Locating the strain along [1-100] under uniaxial stress that sets the mean nearest-neighbour distance of Pd4SnTe5Se5 (P3m1)

Calculations with r2SCAN+rVV10 in VASP were used to find the strain along [1-100] under uniaxial stress at which Pd4SnTe5Se5 (P3m1) has a mean nearest-neighbour distance of 2.656 Å, within 0.001 Å. No setting other than -2.25, -1.5, -0.75 and 0 % is accessible to the calculations.

At 0 %, the first calculation gave 2.675 Å. So far the result is too high. It is known that stretching a crystal usually moves its atoms apart. The search therefore moves to −1.5 %. There the value is 2.663 Å. Drawing a straight line through the last two results gives about −2.37 % for the target. The closest setting available, −2.25 %, gave 2.656 Å. This lies within the tolerance of the target value. No further runs are needed.

The table that follows reports each run in the order of calculation.

```
strain (%)  mean nearest-neighbour distance (Å)
0                                         2.675
−1.5                                      2.663
−2.25                                     2.656
```